# Finding a crystal with a target Young's modulus among crystals that contain nickel

The question is which of 10 crystals that contain nickel has a Young's modulus of 29 GPa, within 7 GPa. The Young's modulus was calculated for one candidate at a time, with MACE-MPA-0 in MACE.

The table below gives the volume per atom of the candidates, taken from earlier calculations.

```
candidate   structure  volume per atom (Å³)
La2NiSiO6      P4/mmm                  11.4
NiAuSn         I4/mmm                  17.8
MnFeNiPt       P4/mmm                  13.2
In8NiAu          C222                  24.4
Ni3Ag3Sn2       P-6m2                  16.1
Al2CoNi          Imm2                  11.8
Al3NiIrRu        P3m1                  13.2
Y2Ni3AsCl         R3m                  18.0
TiNi2Pt2Mo         Cm                  14.0
In3Ni9C        P4/mmm                  12.5
```

For crystals that contain nickel, previous results indicate that the volume per atom and the Young's modulus tend to move in opposite directions: where the volume per atom is larger, the Young's modulus is mostly lower. This informs the order of candidates.

Starting with Ni3Ag3Sn2, the result is 85 GPa.

Since the result is above the target, I chose a crystal with a larger volume per atom, namely Y2Ni3AsCl (18.0 Å³), which gave 51 GPa.

That is too high, so the next candidate should have a larger volume per atom: In8NiAu, at 24.4 Å³. It gave 25 GPa.

That matches the target of 29 GPa, so this crystal is the one looked for.